Among 10 crystals that contain mercury, we look for one whose mean nearest-neighbour distance equals 2.44 Å within 0.03 Å. VASP 6.6.1 calculates the mean nearest-neighbour distance at the PBE level for one candidate at a time.

The mean atomic mass is known beforehand for each candidate:

| candidate | structure | mean atomic mass (u) |
|---|---|---|
| Fe3HgC | Pm-3m | 76 |
| NaHg4As3 | P4/mmm | 131 |
| AlGaHg2S4 | I-4 | 78 |
| AgHg | CsCl type | 154 |
| MgHg3Se2S2 | P3m1 | 106 |
| CdHg3Te3Se | Cm | 147 |
| HgCdTe2 | P1 | 142 |
| Ag3Hg3Sn2 | Pmm2 | 145 |
| Ba2ZnHgO4 | P4/mmm | 76 |
| Mg6HgTe7 | R3m | 89 |

For crystals that contain mercury, earlier results link a higher mean atomic mass to a larger mean nearest-neighbour distance in most cases, and the search follows this trend.

First, Ba2ZnHgO4 yields 2.20 Å. To raise the value, we pick a crystal with a higher mean atomic mass, MgHg3Se2S2 at 106 u. It gives 2.60 Å. The linear estimate from the last two results points to a mean atomic mass near 94 u. We take Mg6HgTe7 (89 u), the nearest of those left, and get 2.82 Å. Mg6HgTe7 breaks the rule of thumb and moves the value away from the target. Other factors besides mean atomic mass clearly matter, so the search proceeds. To bring the value down, we pick a crystal with a lower mean atomic mass, AlGaHg2S4 at 78 u. It gives 2.44 Å. That result matches the target within the tolerance, and this crystal is the one the search looks for.